Here the thickness of a hydrogen-capped film with (11-20) faces is varied until the band gap of Si3Ge (R3m) comes to 1.18 eV, allowing 0.04 eV either way. Each run is an r2SCAN calculation in VASP. Of all the settings one might want, only 3.9, 7.8, 11.6 and 15.5 Å can actually be computed.

The first calculation is at 15.5 Å and yields 1.05 eV. The first run used a setting at one end of the range, and its value came out too low. That leaves only the settings on one side, so the next run uses 7.8 Å. It gives 1.43 eV. Going between 7.8 Å and 15.5 Å, where the target must lie, the run at 11.6 Å gives 1.16 eV. That counts as a match for the target, and the search is finished after three runs.